This section determines which biaxial strain in the (010) plane brings the mean nearest-neighbour distance of BaZr2SnO6 (Pmm2) to 2.157 Å within 0.001 Å, using PBE in Quantum ESPRESSO 7.5. Calculations are available only at -3.6, -2.4, -1.2 and 0 %.

A first calculation at 0 % yields 2.169 Å.

So far the value is too high. It is known that stretching a crystal usually moves its atoms apart. The next run accordingly used −2.4 % and obtained 2.164 Å.

Moving further in the same direction, to −3.6 %, gives 2.157 Å.

The value falls within the tolerance, which ends the search after three runs.